At which pressure does the volume per atom of Pt (fcc) reach 15.527 Å³, within 0.030 Å³? Calculations with PBE in CP2K answer this question. Calculations can only be run at 0, 2.5, 5 and 10 GPa.

Starting at 0 GPa, the calculation yields 15.687 Å³. So far the value is too high. Since pressure lowers the volume per atom, the next setting lies on the side that corrects this, and 5 GPa gives 15.391 Å³. From a linear estimate through the last two runs, the target lies at about 2.7 GPa. The closest setting, 2.5 GPa, gives 15.534 Å³. With this, the search is complete after three runs.